At which strain along [001] under uniaxial stress does Fe2CoNi (P4/mmm) reach a Fermi velocity of 2.55 ×10⁵ m/s, within 0.01 ×10⁵ m/s? We determine this by PBE calculations with SIESTA 5.4.2. Structural relaxation was done beforehand, with LDA. For this question, only the settings -0.5, 0, +0.5 and +1 % are open to us in the runs.

At 0 %, the first calculation gives 2.52 ×10⁵ m/s. The value is below the target. A single run does not show the direction, so we try +0.5 % next and obtain 2.48 ×10⁵ m/s.

A straight line through the last two runs reaches the target at about -0.37 %. The nearest available setting is -0.5 %, which gives 2.55 ×10⁵ m/s. Since this value is within the tolerance, we stop here, after three runs.